For SnC (wurtzite), we search for the share of Sn replaced by Ge that brings the lattice parameter a to 3.2242 Å within 0.0200 Å. Each run is a PBEsol calculation in VASP. Only the settings 0, 16.7, 50, 83.3 and 100 % can be computed, and the search is restricted to these values.

A first run at 16.7 % yields 3.4977 Å. This is too high, and one run does not tell us which way to go, so a second run is made at 0 %. It gives 3.5535 Å. Following a straight line through the last two runs leads to roughly 99 %. The closest available setting, 100 %, yields 3.2175 Å. That is close enough to the target of 3.2242 Å, and the search stops after three runs.